This part of the report searches 10 films with (010) faces for one with an ionisation energy of 5.918 eV, within 0.200 eV, and the ionisation energy of each candidate is calculated in turn with LDA in SIESTA. All calculations were done on structures that had previously been relaxed with PBEsol.

The band gap of each candidate is already known from earlier calculations and is listed in the table below.

```
candidate         crystal structure    film  band gap (eV)
SiO2(010)                        Cc  13.1 Å            1.5
Ga2In3AsP4(010)                Imm2   8.1 Å            0.9
Cd2SnO4(010)                   Pbam  14.9 Å            0.5
Ta2O5(010)                     Pmmn   6.5 Å            1.7
YScN2(010)                     C2/m   8.3 Å            0.2
Ge3TeSeS(010)                    Cm   4.0 Å            0.8
AlGa2As3(010)                  Imm2  12.1 Å            0.9
CaF2(010)                      Pnma   3.6 Å            8.0
Al2GaIn2As5(010)                 Cm   6.2 Å            0.3
SiGeO4(010)                  P2_1/c   4.3 Å            3.0
```

For films with (010) faces, earlier results indicate that a larger band gap usually goes together with a higher ionisation energy. This helped in deciding which candidate to try. The first candidate is Ga2In3AsP4(010), whose ionisation energy comes out as 5.079 eV. Since the result is too low, I chose a crystal with a larger band gap next, namely Ta2O5(010) (1.7 eV), and it gives 5.785 eV. This is close enough to the target of 5.918 eV, so this crystal is the one that was sought, found after two runs.